## A crystal with a chosen maximum zone-centre phonon frequency without LO shift among crystals of four elements

The task is to find which of 12 crystals of four elements has a maximum zone-centre phonon frequency without LO shift of 503.4 cm⁻¹, within 20.0 cm⁻¹. The maximum zone-centre phonon frequency without LO shift is calculated for one candidate at a time, with PBEsol in VASP 6.6.1. Earlier calculations supply the bulk modulus. The table gives it for every candidate.

```
candidate	bulk modulus (GPa)
Ba3In2Cl2O5 (I4/mmm)	73.8
Zn2Cd2TeS3 (R3m)	59.0
AlGa2InP4 (P-4m2)	80.3
GaInSbP (P4mm)	49.8
Al2GaSb2As (P3m1)	56.3
CaYPS (P4/mmm)	76.2
AlIn2As2P (Cm)	64.8
Al2Ga3InP6 (P3m1)	81.3
SrTi2PbO6 (Fm-3m)	187.5
CaSnPbCl6 (P312)	31.3
Cs2AlAgF6 (Fm-3m)	52.8
AlGaIn2O6 (P-6m2)	191.7
```

Earlier results cover crystals of four elements. In them, a higher maximum zone-centre phonon frequency without LO shift usually accompanies a higher bulk modulus. That trend guides which candidate comes next.

First candidate: Zn2Cd2TeS3. The calculation gives 325.6 cm⁻¹. The result is too low. Next comes AlGa2InP4, with a higher bulk modulus of 80.3 GPa. Its value is 437.4 cm⁻¹. The last two results suggest, on a straight line, a bulk modulus of about 92.9 GPa. The nearest candidate still open is Al2Ga3InP6 (81.3 GPa). Its result is 453.4 cm⁻¹. The value falls short. A higher bulk modulus should help. SrTi2PbO6 has 187.5 GPa and gives 813.3 cm⁻¹. The search ends without a match. The results so far and the search rule put the wanted bulk modulus between 81.3 GPa and 187.5 GPa. No untried candidate falls in that range. The closest result came from Al2Ga3InP6, at 453.4 cm⁻¹. The search took four runs.